We look among 10 crystals of space group Fm-3m for one whose maximum zone-centre phonon frequency without LO shift equals 265.48 cm⁻¹ to within 30.00 cm⁻¹. Each candidate in turn receives a SevenNet-l3i5 calculation in SevenNet 0.13.0. The table below lists the volume per atom for every candidate, taken from earlier calculations.

| candidate | volume per atom (Å³) |
|---|---|
| Na2AgSbBr6 | 35.00 |
| HfZnF6 | 16.67 |
| CaAsO3 | 11.97 |
| NbW3 | 16.70 |
| Ba2MgTeO6 | 13.97 |
| Lu2TiAlO6 | 10.65 |
| Mg2ZrTiO6 | 12.65 |
| Sc6In2O | 20.23 |
| K2CuBiCl6 | 28.63 |
| Cs2NaFeF6 | 17.36 |

The choice of the next candidate follows a trend seen in earlier results for crystals of space group Fm-3m: a larger volume per atom mostly comes with a lower maximum zone-centre phonon frequency without LO shift.

We begin with Mg2ZrTiO6, which gives 926.90 cm⁻¹. This result is too high, so we turn to a crystal with a larger volume per atom: K2CuBiCl6, whose volume per atom is 28.63 Å³. It gives 260.23 cm⁻¹. The crystal therefore satisfies the condition, and the search stops here.